The question is which of 12 crystals of two elements has a volume per atom of 11.25 Å³, within 0.60 Å³. We calculate the volume per atom with PET-OMAD-S+D3(BJ) in UPET 0.3.1, one candidate at a time. For each candidate we already know the mean atomic mass, as shown below.

\begin{tabular}{lr}
\hline
candidate & mean atomic mass (u) \\
\hline
ZrSe2 (P4\_2/nmc) & 83.06 \\
SnF4 (I4/mmm) & 38.94 \\
GeC7 (P-43m) & 19.59 \\
CuBr (zinc blende) & 71.72 \\
CdTe (wurtzite) & 120.00 \\
MgC2 (C2/c) & 16.11 \\
NbP (I4\_1md) & 61.94 \\
AlN (NiAs type) & 20.49 \\
BaF2 (fluorite) & 58.44 \\
GaAs (Pa-3) & 72.32 \\
Be2C (antifluorite) & 10.01 \\
CrSi2 (P6\_422) & 36.06 \\
\hline
\end{tabular}

Among crystals of two elements, a higher mean atomic mass has mostly gone together with a larger volume per atom in earlier results. That trend helps decide which candidate to try next.

The search begins with BaF2, with a volume per atom of 19.08 Å³. Since the value is too high, we picked AlN, which has a lower mean atomic mass of 20.49 u. The result is 8.30 Å³. The last two results define a straight line that reaches the target at a mean atomic mass of about 30.88 u. Among those left, CrSi2 is closest (36.06 u), and its result is 11.23 Å³. This is within the tolerance, so this crystal is the one sought.